The task is to find the pressure at which the lattice parameter c of HfTiPb2O6 (P4/mmm) reaches 7.9223 Å, within 0.0060 Å. Calculations with PBEsol in GPAW answer this. Calculations are available only at 0, 3, 6 and 9 GPa.

A first calculation at 0 GPa yields 7.9994 Å.

A result that is too high calls for a change of setting. The change is chosen because pressure usually shortens the lattice parameters. 3 GPa is taken next. It yields 7.9586 Å.

A straight line through the last two runs reaches the target at about 5.7 GPa. The nearest available setting is 6 GPa. It gives 7.9204 Å.

The tolerance is met. The search took three runs in total.